Biaxial strain in the (0001) plane and the minimum direct gap of ScIn3O6 (R3)

The task is to find the biaxial strain in the (0001) plane at which ScIn3O6 (R3) has a minimum direct gap of 3.994 eV, within 0.020 eV. The runs use GLLB-SC in GPAW. The atomic positions and cells were relaxed with PBEsol before this step. The set of possible settings is fixed. It consists of -1.5, 0, +1.5 and +3 %.

Start at 0 %. Result: 4.362 eV. Too high. A single run cannot tell which way to go. The next run is at +3 %: 3.998 eV. The result is close enough to the target 3.994 eV. No further run is needed.